### Screening films that contain oxygen for a target ionisation energy

Which of the 12 films that contain oxygen reaches an ionisation energy of 7.8 eV, within 0.1 eV? To answer this, PBEsol+U calculations in SIESTA are run for one candidate at a time. The crystal structures had been relaxed with PBEsol before these calculations.

Listed below is the band gap of every candidate, as obtained in earlier calculations.

```
candidate         crystal structure    film  band gap (eV)
TiSnO4(100)                  Pmn2_1   9.2 Å          1.362
HfTiO4(100)                  Pmn2_1   3.9 Å          4.488
TiGe2O6(001)                     C2  11.6 Å          3.442
Cu2O(111)                     Pn-3m   4.9 Å          1.088
Cs2CuAuO2(010)                 C2/m   8.7 Å          1.294
ZrTiO4(010)                    P2/c  10.2 Å          3.393
AlInCu2O4(11-20)              P-3m1   6.1 Å          0.802
BaSrTiSnO6(100)                 I-4  11.3 Å          2.448
AlCuO2(100)                  Pna2_1   7.8 Å          1.589
ScInCu2O4(010)                 C2/m   8.1 Å          0.982
MgTi2O5(001)                   Cmcm  15.0 Å          2.742
TiO2(010)                      Pbca   9.2 Å          2.852
```

Earlier results for films that contain oxygen show that those with a larger band gap mostly have a higher ionisation energy, and this guides the choice.

Starting with BaSrTiSnO6(100), the calculation gives 5.9 eV.

This is too low, so a crystal with a larger band gap is next: TiGe2O6(001), with 3.442 eV. It gives 8.3 eV.

From a linear estimate through the last two results, the target lies near a band gap of 3.235 eV. The closest remaining candidate is ZrTiO4(010), at 3.393 eV, which gives 7.8 eV.

That value lies close enough to 7.8 eV, and this crystal ends the search after three runs.